What strain along [1-100] under uniaxial stress brings the uniaxial stress of Zr2SN2 (P6_3/mmc) to -2.63 GPa, within 0.50 GPa? This was settled by calculations with PET-MAD-S 1.6, using UPET. The settings at which runs are possible are limited to -3, -1.5, +1.5 and +3 %.

The search was started at -3 %, where -4.63 GPa was obtained.

It is known that more stretching needs more tensile stress. With the current value too low, the search was therefore moved to -1.5 %, where -2.32 GPa was found.

With this result the target of -2.63 GPa is reached within the tolerance, and the search was ended after two runs.

By interpolation between the runs, exactly -2.63 GPa would be reached at about -1.70 %.